At which share of Te replaced by S does the lattice parameter a of Cd4TeSe3 (Cm) reach 16.34 Å, within 0.02 Å? This is answered by calculations with PBE in VASP 6.6.1. The admissible settings are 0, 33.3, 66.7 and 100 %, and no values between them are computed.

We begin at 100 %, which yields 16.03 Å. Since the first run sat at the end of the available range and fell short of the target, the remaining candidates all lie on one side. 66.7 % is taken next and yields 16.18 Å. From a linear estimate based on the last two runs, the target should be reached at roughly 31 %. The nearest available setting is 33.3 %, so the next run is made there. It gives 16.34 Å. Since this value is within the tolerance, no further run is needed. In total, the search took three runs.

The table below lists all runs described above, in the order in which they were made.

| share replaced (%) | a (Å) |
|---|---|
| 100 | 16.03 |
| 66.7 | 16.18 |
| 33.3 | 16.34 |